This record follows a search for the pressure that brings the basal-plane lattice thermal conductivity at 300 K of CdSe (wurtzite) to 5.06 W/(m K), within 0.20 W/(m K). All runs used PBEsol in VASP 6.6.1. Calculations are available only at the following settings: 0, 1, 2 and 3 GPa.

A first calculation at 1 GPa yields 6.17 W/(m K).
That is too high, and one run alone does not show which way to go, so a second run is made at 2 GPa. It gives 4.94 W/(m K).
This is within the tolerance, so the search stops here.
Interpolation between the runs places an exact 5.06 W/(m K) at about 1.90 GPa.